### Finding the pressure at which Cr (bcc) reaches a target shortest interatomic distance

Calculations with PBE in the unnamed code were used to determine the pressure at which Cr (bcc) attains a shortest interatomic distance of 2.458 Å, within 0.004 Å. Within this study, runs can be made at -2, -1, 0, 3, 7, 15, 30, 50, 75 and 100 GPa and at no other setting.

We started at 0 GPa, which gives 2.466 Å.

At this stage the result was too high. It is known that pressure usually brings the atoms closer together, so 15 GPa was chosen next, giving 2.424 Å.

The linear estimate from the last two runs is about 2.9 GPa. Choosing the nearest setting, 3 GPa, gives 2.457 Å.

No further settings were tried, as this value falls within the tolerance. The search thus required three runs.

Below, each run discussed in this section is listed in the sequence in which it was made.

| pressure (GPa) | shortest distance (Å) |
|---|---|
| 0 | 2.466 |
| 15 | 2.424 |
| 3 | 2.457 |